The volume per atom of ScNbO4 (P-4m2) is to be brought to 10.134 Å³, within 0.050 Å³, by choosing the pressure. Calculations use PBE in VASP. Only the settings 0, 5, 10, 15 and 20 GPa are available for calculation.

Starting at 0 GPa, the result is 10.849 Å³. The search has so far given a value that is too high. We used the fact that pressure lowers the volume per atom to choose the next setting. That setting is 10 GPa. The result is 10.276 Å³. The target has not yet been reached in this direction. The next run is at 15 GPa and gives 10.049 Å³. No available setting meets the target of 10.134 Å³ within the tolerance. The target falls between the results for 10 GPa and 15 GPa, which are adjacent settings. Of these two, 15 GPa comes closest, with 10.049 Å³. Linear interpolation places the target at about 13.1 GPa.